Among 13 crystals that contain oxygen, one is to be found whose density equals 4.94 g/cm³ within a tolerance of 0.10 g/cm³. The candidates are calculated one after another, with HISS in the unnamed plane-wave code. The mean atomic mass of each candidate is already known and is listed below.

| candidate | structure | mean atomic mass (u) |
|---|---|---|
| Nb2O5 | C2/m | 37.97 |
| MgO2 | Pa-3 | 18.77 |
| La2SnPbO2 | P4mm | 105.95 |
| Ba2TaFeO6 | Fm-3m | 60.74 |
| Mg4ZnNi3O8 | P-6m2 | 29.17 |
| Y3AlO | Pm-3m | 61.94 |
| TiZn2GeO6 | R3 | 34.73 |
| CaGeO3 | cubic perovskite | 32.14 |
| Cd2SeO | P-4m2 | 79.95 |
| BaSrZr2O6 | Imm2 | 50.34 |
| Y3GaO | Pm-3m | 70.49 |
| Hf4C3O | Cmmm | 95.75 |
| SiGeSn2O8 | I-4m2 | 38.84 |

Among crystals that contain oxygen, a higher mean atomic mass has mostly been found to go with a higher density. The choice of candidates is guided accordingly.

A first calculation is made for Y3GaO, giving 5.70 g/cm³. The value lies above the target. A candidate with a lower mean atomic mass is therefore needed, and Y3AlO, with 61.94 u, is calculated, giving 4.91 g/cm³. Since the target of 4.94 g/cm³ is met within the tolerance, this crystal is taken as the answer.